Exercise: tuning the density of states near the Fermi level of ZrCuSiAs (P4/nmm) through the thickness of a film with (100) faces

Our target is a density of states near the Fermi level of 0.660 states/eV per atom for ZrCuSiAs (P4/nmm), with a tolerance of 0.010 states/eV per atom. The quantity to vary is the thickness of a film with (100) faces. Calculations are done with PBEsol in GPAW 26.7.0. The allowed settings are 3.6, 5.5, 7.3 and 9.1 Å, and no others.

At 5.5 Å, the calculation gives 0.602 states/eV per atom.

That is too low. A single point does not show the trend. A run at 7.3 Å gives 0.529 states/eV per atom.

The direction was wrong. We switch to the other side and try 3.6 Å. This gives 0.662 states/eV per atom.

The result agrees with the target 0.660 states/eV per atom within the tolerance. We stop after three runs.

Here are all the runs in a single table. The rows follow the sequence of the work.

| thickness (Å) | DOS within 0.2 eV of the Fermi level (states/eV per atom) |
|---|---|
| 5.5 | 0.602 |
| 7.3 | 0.529 |
| 3.6 | 0.662 |